At which thickness of a film with (11-20) faces does the band gap of BeO (wurtzite) reach 6.05 eV, within 0.01 eV? Calculations with PBEsol in VASP 6.6.1 answer this. Calculations are available only at the following settings: 5.4, 8.1, 10.8 and 13.5 Å.

The first run, at 13.5 Å, gives 6.13 eV. Starting at an extreme setting gave a value above the target. The remaining candidates therefore all lie on one side, and 10.8 Å is tried next. The result is 6.11 eV. The direction was right, the step too small. A run at 8.1 Å, further on, gives 6.05 eV. Here the result meets the tolerance, and the search ends.